# Finding the pressure that gives MgZn5O6 (R3) a chosen lattice parameter a

At which pressure does the lattice parameter a of MgZn5O6 (R3) reach 5.6216 Å, within 0.0020 Å? Calculations with rigid-ion Morse in LAMMPS answer this. Calculations are available only at the following settings: 0, 2, 4 and 6 GPa.

Our starting point is 0 GPa, which gives 5.6397 Å.

The value so far is too high. Since pressure usually shortens the lattice parameters, the next setting should lie on the side this indicates, so we try 2 GPa. It gives 5.6224 Å. That is close enough to 5.6216 Å, and the search stops after two runs.